For RbBrO3 (R3m), the question is which biaxial strain in the (0001) plane yields a minimum direct gap of 3.626 eV, within 0.005 eV. The answer is sought through WC calculations performed with GPAW. Calculations are available only at the following settings: -1, -0.5, 0, +0.5 and +1 %.

A first calculation is made at 0 %, with the result 3.600 eV.

Since the value is too low and the direction is not yet known, +0.5 % is tried next. The result is 3.627 eV.

The target is thereby reached within the tolerance, which ends the search after a total of two runs.

Interpolation between the calculated points gives about +0.481 % for a value of exactly 3.626 eV.